## Target formation energy in crystals of three elements

The target is a formation energy of -2.3560 eV/atom, within 0.1000 eV/atom. The candidates are 9 crystals of three elements. They are calculated one after the other with SevenNet-0+D3(BJ) in SevenNet. We start from earlier calculations of the mean nearest-neighbour distance. The table gives it for every candidate.

\begin{tabular}{lrr}
\hline
candidate & structure & mean nearest-neighbour distance (Å) \\
\hline
ZrHf2O6 & P-3m1 & 2.184 \\
Al4SbAs3 & Cm & 2.468 \\
ZrHf3Se8 & P-42m & 2.689 \\
MgSiO3 & R3c & 1.802 \\
GaInSe2 & P-6m2 & 2.559 \\
Al2BiAs & P-4m2 & 2.530 \\
AlInO3 & R3c & 1.938 \\
MgZn5O6 & C2 & 1.983 \\
Sn3Se4S2 & C2/m & 2.652 \\
\hline
\end{tabular}

Earlier work on crystals of three elements links mean nearest-neighbour distance to formation energy. A larger mean nearest-neighbour distance mostly comes with a higher formation energy. The choice of candidates follows this. MgZn5O6 is calculated first and gives -1.6831 eV/atom. Since the result is too high, the next choice is MgSiO3, with a smaller mean nearest-neighbour distance of 1.802 Å. The calculation gives -2.7507 eV/atom. By a linear estimate, the target corresponds to a mean nearest-neighbour distance of about 1.869 Å. Among those left, AlInO3 (1.938 Å) is closest. The calculation gives -2.3484 eV/atom. This crystal meets the target. No further candidates are needed.